A wanted transverse strain for CdSe4S (Pmn2_1), reached by changing the strain along [100] under uniaxial stress

This search looks for the strain along [100] under uniaxial stress that gives CdSe4S (Pmn2_1) a transverse strain of 0.21 %, within 0.05 %. All runs use r2SCAN+D3(BJ) in VASP. The choice is limited to -1.6, -0.8, +0.8 and +1.6 %. Runs at other settings are not possible.

The first run is at −1.6 %. It gives 0.45 %. The result is too high. From physics, a crystal that is stretched in one direction usually shrinks across it. That points to +0.8 % as the next setting. +0.8 % gives −0.23 %. By a straight line through the last two results, the target lies near −0.75 %. −0.8 % is the closest setting available. It yields 0.23 %. This lies within the tolerance. The search ends.